There are 10 crystals that contain selenium to choose from. We want one whose Fermi velocity is 3.09 ×10⁵ m/s, within 0.10 ×10⁵ m/s, and we calculate one candidate at a time with LAK in VASP. These results rest on structures relaxed with r2SCAN, which is another method than the one used here. The mean atomic mass of every candidate is known beforehand and is shown below.

```
candidate         mean atomic mass (u)
LiMoSe2 (R-3m)                      65
V2SeS (Imm2)                        53
InAuTeSe (R3m)                     130
Hg2SeS (R-3m)                      128
AuBiTeSe (R3m)                     153
HgCdSe2 (P4/mmm)                   118
ZnCuSe2 (R3m)                       72
Ti2SeS (Imm2)                       52
AuSbTeSe (R3m)                     131
TlAuSe2 (I-4m2)                    140
```

In earlier results for crystals that contain selenium, crystals with a higher mean atomic mass mostly show a higher Fermi velocity. The choice of candidate follows this trend.

Our first calculation is for Hg2SeS. The Fermi velocity is 4.66 ×10⁵ m/s.

That is too high, so next we pick a crystal with a lower mean atomic mass: HgCdSe2, at 118 u. It gives 5.15 ×10⁵ m/s.

The rule of thumb fails for HgCdSe2. Its result lies further from the target, so the mean atomic mass does not tell the whole story. We go on. We are above the target, so the next crystal should have a lower mean atomic mass. LiMoSe2 fits, with 65 u, and gives 3.18 ×10⁵ m/s.

This is within the tolerance of the target, so this crystal is the one we were looking for.